Finding the strain along [110] under uniaxial stress that gives BP (zinc blende) a chosen density

The aim is to find the strain along [110] under uniaxial stress at which the density of BP (zinc blende) reaches 3.05 g/cm³, within 0.01 g/cm³. Calculations with PBEsol in the unnamed code answer this. The available runs cover the settings -2, -1, 0, +1 and +2 %. No other setting can be run.

The search begins at 0 %, which gives 3.01 g/cm³.

It is known that stretching a crystal usually lowers its density. With the current value too low, this fixes the side on which the next setting lies. The run at -2 % gave 3.05 g/cm³. The result meets the target of 3.05 g/cm³ within the tolerance. No further run is needed, and the search ends after two runs.